Calculations with HSE06@PBE, performed in GPAW 26.7.0, are used to find the pressure at which AlBiO3 (R3m) has a minimum direct gap of 3.879 eV, allowing a deviation of 0.010 eV. All structures had first been relaxed using PBEsol, and these calculations start from the relaxed geometries. Calculations are available only at the settings 0, 2.5, 5 and 7.5 GPa.

The search begins at 0 GPa, where the result is 4.016 eV. First run: extreme setting, value too high. Only the settings on one side remain, so 2.5 GPa comes next. Result: 3.945 eV.

The last two results, joined by a straight line, point to about 4.8 GPa. Since the nearest available setting is 5 GPa, the next run is made there. It gives 3.877 eV. Since this value is within the tolerance of the target value, no further runs are needed.